Our goal is a crystal with a mean nearest-neighbour distance of 2.60 Å, within 0.03 Å, chosen from 11 crystals of four elements. The calculations use HSE06 in the unnamed plane-wave code, and we run them for one candidate at a time.

To guide the search, we can use the mean atomic mass, which is known for all candidates. Here it is:

| candidate | structure | mean atomic mass (u) |
|---|---|---|
| LuScAs2O8 | I-4m2 | 41.5 |
| AlGaIn2Se4 | I-42m | 80.3 |
| Ba2Sc3GaO8 | P3 | 43.4 |
| AlGa2Ag3O6 | C2/m | 48.8 |
| TiPtSiGe | Pmn2_1 | 85.9 |
| Li2Al3AgTe6 | P31m | 80.7 |
| Cu2HgSiS4 | I-42m | 60.5 |
| HfTi2VN4 | Pmm2 | 47.6 |
| MgPb2SeS2 | P-3m1 | 97.0 |
| Ba3Zr2PbO9 | P-3m1 | 63.0 |
| HfTaCN | R3m | 96.4 |

Among crystals of four elements, a higher mean atomic mass mostly goes together with a larger mean nearest-neighbour distance, as earlier results show. This gives us a useful hint for choosing the next candidate.

We begin the search with Cu2HgSiS4. The result is 2.24 Å. Too low, so next comes Li2Al3AgTe6 with a higher mean atomic mass of 80.7 u, giving 2.76 Å. If we draw a straight line through the last two results, it reaches the target at a mean atomic mass of roughly 74.5 u. The closest remaining candidate is AlGaIn2Se4 (80.3 u), which gives 2.60 Å. Because this result is within the tolerance, this crystal is the one we were looking for.